Searching among crystals that contain phosphorus for a wanted effective hole mass

I tried to identify which of 9 crystals that contain phosphorus has an effective hole mass matching 3.405 mₑ within 0.100 mₑ. For this I ran PBE+D3(BJ) calculations in Quantum ESPRESSO, one candidate at a time. For each candidate, the minimum direct gap is known from earlier calculations, as shown in the following table.

```
candidate        minimum direct gap (eV)
Ga2PBr (R3m)                         1.4
CuPH2O2 (C2/m)                       1.2
LiPH2O2 (C2/m)                       5.3
InBSbP (R3m)                         0.7
SnPbP2 (R3m)                         0.7
Al2B2PN3 (Pmm2)                      1.2
Al4PN3 (P-6m2)                       1.5
LiPNF (R3m)                          2.1
GaBP2 (R3m)                          1.2
```

Earlier results for crystals that contain phosphorus show that those with a larger minimum direct gap mostly have a larger effective hole mass. I used this to guide my choice.

I began the search with LiPNF and obtained 1.583 mₑ. Because the result was too low, I looked for a larger minimum direct gap and chose LiPH2O2 at 5.3 eV. I got 3.446 mₑ. This crystal matches the target of 3.405 mₑ within the tolerance, which ended my search.